The question here is which strain along [010] under uniaxial stress gives GaCuAsCl (Cc) a band gap of 0.28 eV, to within 0.01 eV. Calculations with LDA, run in SIESTA, are used to answer it. Before these calculations, the crystal structures had been relaxed with PBE. Calculations are available only at the following settings: -1.5, -0.75, 0, +0.75 and +1.5 %.

At -1.5 %, the starting point, the calculation gives 0.37 eV.
The value obtained at the extreme setting used first is too high. This leaves only the settings on one side to be examined, beginning with -0.75 %, for which the calculation gives 0.34 eV.
A linear estimate from the last two points puts the target near +0.75 %, so the run is made at +0.75 %, the closest setting available, and gives 0.28 eV.
With this the target of 0.28 eV is met within the tolerance, and the search is complete.